Using UPET with PET-OMAD-S, we search for the biaxial strain in the (11-20) plane at which the mean nearest-neighbour distance of LiNbO3 (R-3c) equals 1.9625 Å within 0.0020 Å. The runs are restricted to -1.5, -1, -0.5 and 0 %, and no other settings can be used.

A first run at 0 % yields 1.9672 Å. The value so far is too high. Since stretching a crystal usually moves its atoms apart, the next setting should be -0.5 %, which gives 1.9597 Å. No available setting meets the target. The results for the neighbouring settings -0.5 % and 0 % bracket 1.9625 Å, yet both lie outside the tolerance. The best we can do is -0.5 %, which gives 1.9597 Å, and linear interpolation puts the target at roughly -0.31 %.